Out of 11 crystals that contain niobium, we want the one with a formation energy of -0.6999 eV/atom within 0.1000 eV/atom. The formation energy comes from r2SCAN calculations in VASP, done candidate by candidate.

Earlier calculations give the mean nearest-neighbour distance for each candidate, as listed below.

| candidate | structure | mean nearest-neighbour distance (Å) |
|---|---|---|
| Ca2NbBiO6 | Amm2 | 2.0045 |
| BaCa3Nb2Al2O12 | I4mm | 2.0578 |
| Sr2NbSnO6 | P4/mmm | 2.1972 |
| NbW4 | I4/mmm | 2.7509 |
| Nb3Cu | Cu3Au type | 2.8574 |
| KSrTaNbO6 | F-43m | 2.1707 |
| Hf2NbAlO8 | I-4 | 1.8879 |
| TiNbC | R3m | 2.1345 |
| ZrHfNb2S8 | C2/m | 2.4947 |
| Nb3AlC2 | P6_3/mmc | 2.3055 |
| NbCu | NiAs type | 2.4677 |

To pick candidates we lean on earlier results for crystals that contain niobium: those with a larger mean nearest-neighbour distance mostly have a higher formation energy. The first candidate is Hf2NbAlO8. Its formation energy comes out as -3.4984 eV/atom. Since we fell short, we look for a larger mean nearest-neighbour distance. NbCu, at 2.4677 Å, gives 0.5731 eV/atom. Drawing a straight line through the last two points, we expect the target near a mean nearest-neighbour distance of 2.2864 Å. So we take Nb3AlC2 (2.3055 Å) and get -0.6883 eV/atom. That is close enough to -0.6999 eV/atom, and this crystal is the one we were after.